The aim of this part is to find the pressure at which the volume per atom of WMoO6 (P4/mmm) reaches 14.02 Å³, to within 0.03 Å³, using SevenNet-0 calculations in SevenNet. Only the settings 0, 2.5, 5 and 10 GPa were available for the runs.

A first run was made at 0 GPa and gave 14.34 Å³. Physics gives a clear hint here: pressure lowers the volume per atom. With the value too high, the next setting to try was 2.5 GPa, and it produced 14.18 Å³.

A linear estimate from the last two runs puts the target near 5.0 GPa, so I chose the nearest available setting, 5 GPa, where the result is 14.02 Å³. That is within the tolerance, so this run concluded the search.